The search seeks, among 11 crystals that contain aluminium, one with an effective electron mass of 0.421 mₑ to within 0.020 mₑ, calculating each candidate in turn with PBE+D3(BJ) in SIESTA 5.4.2. All structures are those obtained by prior relaxation with PBEsol. The band gap of each candidate, known from earlier calculations, is listed below.

| candidate | band gap (eV) |
|---|---|
| AlGaInAs3 (P1) | 0.73 |
| Al2O3 (C2/m) | 4.58 |
| Al4Ga4AsP7 (P3m1) | 1.18 |
| Al2GaIn2As5 (R3m) | 0.40 |
| La2AlGaO6 (P4/mcc) | 3.49 |
| Al3SbAsP (Cm) | 0.90 |
| Al4GaInN6 (Cm) | 2.26 |
| Al4SnO8 (C2/m) | 3.48 |
| AlIn2AsP2 (I-4m2) | 1.06 |
| AlInCu2O4 (P-3m1) | 0.75 |
| MgAl4CdS8 (F-43m) | 2.58 |

Candidates are selected according to a trend among crystals that contain aluminium: earlier results show that a larger band gap mostly goes with a larger effective electron mass.

Calculation begins with Al2GaIn2As5, whose effective electron mass is 0.045 mₑ. Too low, so the search turns to a larger band gap, choosing Al4SnO8 (3.48 eV), which gives 0.410 mₑ. The search ends here, as this crystal fulfils the requirement.